# Determination of the thickness of a film with (11-20) faces at which TaNbN2 (P-6m2) attains a target mean nearest-neighbour distance

The thickness of a film with (11-20) faces at which the mean nearest-neighbour distance of TaNbN2 (P-6m2) reaches 2.1501 Å, within 0.0020 Å, was sought by calculations at the r2SCAN level with VASP 6.6.1. Runs are available at 4.4, 5.9, 7.3 and 8.8 Å only.

A first calculation was made at 7.3 Å, yielding 2.1389 Å. With the value below the target and only one run available, a second point was required. At 5.9 Å, 2.1066 Å was obtained. The value moved away from the target with the last step. A run at 8.8 Å, on the opposite side, gave 2.1495 Å. This lies within the tolerance, and the search is ended.

In the table below, each run described above is given in the order of execution.

<table>
<tr><th>thickness (Å)</th><th>mean nearest-neighbour distance (Å)</th></tr>
<tr><td>7.3</td><td>2.1389</td></tr>
<tr><td>5.9</td><td>2.1066</td></tr>
<tr><td>8.8</td><td>2.1495</td></tr>
</table>